## Finding a given effective electron mass among crystals of three elements

An effective electron mass of 0.30 mₑ, within 0.03 mₑ, is sought among 12 crystals of three elements. The effective electron mass of each candidate is obtained separately from a TASK calculation in GPAW. The geometries are taken from an earlier relaxation carried out with PBE.

Values of the minimum direct gap from earlier calculations are available for all candidates and are shown below.

```
candidate,structure,minimum direct gap (eV)
MgTlH3,cubic perovskite,4.264
GaAlP2,P-4m2,2.614
ZnHgSe2,P6_3mc,0.865
Cd5Pb3Te8,Cm,2.039
GeSnO4,Cmmm,2.035
Zr3Si3N8,R3,3.375
SiPbC2,P3m1,0.513
Ga4As3P,I-42m,1.633
GaAlN2,P3m1,4.012
MgCdS2,R-3m,3.052
MgCN2,R-3m,6.351
KNaCl2,P-3m1,8.530
```

Among crystals of three elements, a larger minimum direct gap has generally gone together with a larger effective electron mass in earlier results, which helps to decide which candidate to try.

The first candidate is Ga4As3P, with a calculated effective electron mass of 0.08 mₑ. As the result is too low, the search moves to a larger minimum direct gap and takes Zr3Si3N8 (3.375 eV), which comes out at 0.94 mₑ. A linear estimate through the previous two points places the target at a minimum direct gap near 2.079 eV. Of the untried candidates, Cd5Pb3Te8 with 2.039 eV lies closest and comes out at 0.34 mₑ. A straight line through the last two results puts the target at a minimum direct gap of about 1.950 eV. Of the candidates left, GeSnO4 comes nearest, at 2.035 eV, and gives 0.23 mₑ. After four runs, the closest result remains that of Cd5Pb3Te8, at 0.34 mₑ. The search rule and the values obtained so far indicate that the wanted crystal has a minimum direct gap between 2.035 eV and 2.039 eV, and as no untried candidate lies in that range, the search ends without a match.